### Search among crystals of space group P3m1 for a set Young's modulus

Search among 15 crystals of space group P3m1 for a Young's modulus of 412.7 GPa, tolerance 10.0 GPa. Method: MACE-MPA-0 in MACE, one candidate per run.

Earlier calculations give the volume per atom of each candidate:

| candidate | volume per atom (Å³) |
|---|---|
| HfWMo2N4 | 10.56 |
| CoIrRu | 13.27 |
| AlRhRu | 14.07 |
| Al3CoAg2 | 15.23 |
| AlGaIn6N8 | 14.72 |
| MgCdCoO3 | 13.73 |
| GaInSbN | 22.45 |
| HfSiC2 | 13.21 |
| MnCoTeSe | 18.65 |
| Al2GaB3P6 | 15.95 |
| Zn2CdO3 | 13.83 |
| Ge3Sn2C | 22.68 |
| CoNi3PtGe | 12.25 |
| MgGeAsN | 18.21 |
| AlGa2As2N | 18.78 |

The choice follows a trend seen in earlier results. For crystals of space group P3m1, those with a larger volume per atom mostly have a lower Young's modulus.

1. We start with Zn2CdO3. Result: 81.0 GPa.
2. Too low. We choose HfWMo2N4, with a smaller volume per atom of 10.56 Å³. It gives 414.6 GPa.

This is the crystal that was looked for. The search ends after two runs.